Search over pressure for a target electronic permittivity in MoSe2 (P6_3/mmc)

At which pressure does the electronic permittivity of MoSe2 (P6_3/mmc) come to 15.045, within 0.060? Calculations with PBE+D3(BJ) in VASP 6.6.1 give the answer. Results can be looked up for the settings 0, 1, 2 and 4 GPa, but not for any intermediate setting.

At 0 GPa, the first run gives 14.372. With the first run at the edge of the range and its value too low, there is just one direction left. We continue with 1 GPa and obtain 14.724.

From a linear estimate based on the last two runs, the target should lie at about 1.9 GPa. Running at 2 GPa, the closest available setting, gives 15.026. With this result the target of 15.045 is met, and the search ends.